Take 14 crystals that contain palladium. We're looking for a volume per atom of 18.38 Å³, to within 0.30 Å³. We compute one candidate at a time, with PET-MAD-S 1.6 in UPET. First, the mean atomic mass. We already have it for all of them:

```json
[
  {"candidate": "ScZnPd", "structure": "Cmcm", "mean atomic mass (u)": 72},
  {"candidate": "Ag3Pd", "structure": "Pnnm", "mean atomic mass (u)": 108},
  {"candidate": "NiPdSi2", "structure": "P4mm", "mean atomic mass (u)": 55},
  {"candidate": "Zr4PdPt3Ge4", "structure": "P-43m", "mean atomic mass (u)": 112},
  {"candidate": "La2Al3Ga3PdPt3", "structure": "P3m1", "mean atomic mass (u)": 105},
  {"candidate": "TiPdSi2", "structure": "Pmc2_1", "mean atomic mass (u)": 53},
  {"candidate": "ZrPdSi2", "structure": "Pmn2_1", "mean atomic mass (u)": 63},
  {"candidate": "NiAuPdSn", "structure": "P3m1", "mean atomic mass (u)": 120},
  {"candidate": "InCuPd2", "structure": "P-6m2", "mean atomic mass (u)": 98},
  {"candidate": "LaGaPd2Sb", "structure": "Pma2", "mean atomic mass (u)": 109},
  {"candidate": "CuPdSnBi", "structure": "P3m1", "mean atomic mass (u)": 124},
  {"candidate": "Cs2PdI6", "structure": "I4/mmm", "mean atomic mass (u)": 126},
  {"candidate": "AgAuPd6Sn4", "structure": "P-3m1", "mean atomic mass (u)": 118},
  {"candidate": "Pd5Pt3Si7Ge", "structure": "Pm", "mean atomic mass (u)": 87}
]
```

Earlier results on crystals that contain palladium tell us something. Mean atomic masses and volumes per atom mostly rise together there. A higher mean atomic mass points to a larger volume per atom. That guides the search. We start with ZrPdSi2. Its volume per atom comes out at 15.62 Å³. The value is too low, so we move to a higher mean atomic mass. We take ScZnPd (72 u) and get 17.08 Å³. From the last two points, a straight line gives a mean atomic mass of roughly 80 u. Pd5Pt3Si7Ge is closest among the rest, at 87 u. We get 15.04 Å³. The result for Pd5Pt3Si7Ge moved away from the target. That goes against the rule of thumb. So the mean atomic mass isn't all that counts. We keep going. Since the result is too low, we choose a crystal with a higher mean atomic mass. This is InCuPd2, at 98 u. Its result is 17.85 Å³. The straight line through the last two results hits the target near 100 u in mean atomic mass. Of the crystals left, La2Al3Ga3PdPt3 is nearest, with 105 u. It comes out at 18.48 Å³. Good. This is the crystal we wanted.